For Al2AsP (Pmn2_1), I'm looking for the thickness of a film with (110) faces that gives a band gap of 2.68 eV ± 0.05 eV, using PBE in SIESTA. The crystal structures were relaxed with r2SCAN beforehand. For this check, the available settings are 3.4, 6.8, 10.2 and 13.6 Å, so the answer has to come from one of those.

At 6.8 Å the result is 1.79 eV.

Below target. To see which way to go, the next run is at 13.6 Å, with 1.63 eV.

The result got worse, so the next run is on the other side, at 3.4 Å, with 2.67 eV.

This one is inside the tolerance, and the search ends with three runs.